Question: at which pressure does the basal-plane Drude plasma energy of PdTe2 (CdI2 type) reach 5.663 eV, within 0.030 eV? We answer it with calculations using r2SCAN in the unnamed plane-wave code. The available settings are 0, 1, 2 and 3 GPa. There are no runs at any other setting.

Starting point: 3 GPa, which gives 6.095 eV. We started at one end of the settings and landed too high. So the search continues on the only side left, with 2 GPa, giving 5.822 eV. A straight line through the last two runs reaches the target at about 1.4 GPa. The nearest available setting is 1 GPa, which gives 5.682 eV. That is within the tolerance, so the search stops here.